Calculations with PBEsol in VASP 6.6.1 are used to find a suitable pressure for BaTiO3 (P4mm). The target is a density of 6.303 g/cm³. The tolerance is 0.020 g/cm³. Only the settings 0, 2, 4 and 8 GPa are available for runs.

The starting setting is 0 GPa. The calculated value there is 6.119 g/cm³. The value so far is too low. Since pressure raises the density, the next setting is taken from the side this points to. That setting is 2 GPa. It gives 6.209 g/cm³. The last two results define a straight line. This line meets the target at about 4.1 GPa. The next run uses the nearest setting, 4 GPa, and gives 6.289 g/cm³. The result matches the target of 6.303 g/cm³ within the tolerance. No further runs are needed.

Each run of the workflow has one row in the table below. The rows keep the order of the runs.

```
pressure (GPa),density (g/cm³)
0,6.119
2,6.209
4,6.289
```